We sought the share of Cd replaced by Mg at which the band gap of ZnCd2S3 (I-4m2) reaches 3.55 eV, within 0.08 eV, using r2SCAN calculations in VASP 6.6.1. All calculations were performed on structures relaxed beforehand with PBEsol. Only the settings 0, 25, 50, 75 and 100 % are accessible in the present set of runs.

We started at 50 %, which gives 2.68 eV.

This is too low. Since one run does not show which direction to take, a second run was made at 100 %, giving 3.52 eV.

The result agrees with the target of 3.55 eV within the tolerance, so the search stopped here.